## Searching among crystals that contain cobalt for a crystal with a chosen mean nearest-neighbour distance

Calculations at the PBEsol level in CP2K 2026.2 are used here to find, one by one, which of 9 crystals that contain cobalt has a mean nearest-neighbour distance of 2.3071 Å, within 0.0090 Å. Each candidate comes with a known mean atomic mass, listed here.

| candidate | structure | mean atomic mass (u) |
|---|---|---|
| TiCo2PtSi4 | Pm | 59.14 |
| CoPtSi2 | P2_1 | 77.55 |
| TaCoIrRu | Pmmm | 133.29 |
| CoSi | rock salt | 43.51 |
| CoRu3Si2Ge2 | Pm | 70.45 |
| TiCoAs | half-Heusler | 60.57 |
| ZrCoGe2 | P4/nmm | 73.85 |
| AlCoTeSe | P3m1 | 73.12 |
| ZrTaCo4Si4 | Cmmm | 62.02 |

Guiding the choice is a rule from earlier results for crystals that contain cobalt: a higher mean atomic mass mostly comes with a larger mean nearest-neighbour distance. The search begins with TiCo2PtSi4, which gives 2.3317 Å. Too high. Next is CoSi, whose mean atomic mass of 43.51 u is lower, with a result of 2.3097 Å. The search is complete after two runs, since this crystal meets the target.